Screening crystals that contain strontium by volume per atom

Question: which of the 9 crystals that contain strontium reaches a volume per atom of 18.4 Å³, within 0.3 Å³? It is answered by calculating one candidate at a time with r2SCAN+rVV10 in VASP 6.6.1. Already available for every candidate is its mean atomic mass:

```
candidate         structure  mean atomic mass (u)
SrMgO2               P4/mmm                    36
SrSnO3               P6_3mc                    51
SrRh2P2              I4/mmm                    71
SrTiO3                  R3m                    37
Sr2HfRuO6            P4/mmm                    55
BaSrHf2O6            P4/mmm                    68
SrSnBr2O2              P4mm                    66
SrCrO3     cubic perovskite                    38
Sr2NbFeO6            P4/mmm                    42
```

Earlier results for crystals that contain strontium show that those with a higher mean atomic mass mostly have a larger volume per atom. This guides the choice of the next candidate.

Starting with BaSrHf2O6, the result is 14.0 Å³. Since the value is too low, the search moves to a higher mean atomic mass. The choice is SrRh2P2 (71 u), which gives 18.3 Å³. That matches the target of 18.4 Å³, and the search stops after two runs.